For AlN (P6_3/mmc) we search for the biaxial strain in the (10-10) plane that gives a band gap of 4.687 eV within 0.020 eV. Each run is an HSE06@PBE calculation in GPAW 26.7.0. The atomic positions and cell shapes used here were obtained earlier with PBE. Calculations can be done at -1.5, -0.75, 0, +0.75 and +1.5 %, and at no other setting.

At +0.75 % the result is 4.426 eV.
Below target. To learn which way the value moves, we run at -0.75 % as well and obtain 4.605 eV.
The linear estimate from the two latest results is about -1.44 %. At -1.5 %, the nearest available setting, the result is 4.696 eV.
That is close enough to 4.687 eV to count, so the search ends after three runs.